Calculations with TASK in GPAW are used to find the pressure that brings the band gap of BiSbTe2Se (R3m) to 0.35 eV, within 0.02 eV. All structures come from an earlier relaxation with PBE+D3(BJ). Calculations are available only at the following settings: 0, 1.5, 3 and 6 GPa.

At 6 GPa, the first run yields 0.16 eV.

Since the first run sat at the edge of the available settings and fell short, the next run uses 3 GPa from the remaining side. The result is 0.36 eV. The value falls inside the tolerance around the target, 0.35 eV, and the search ends.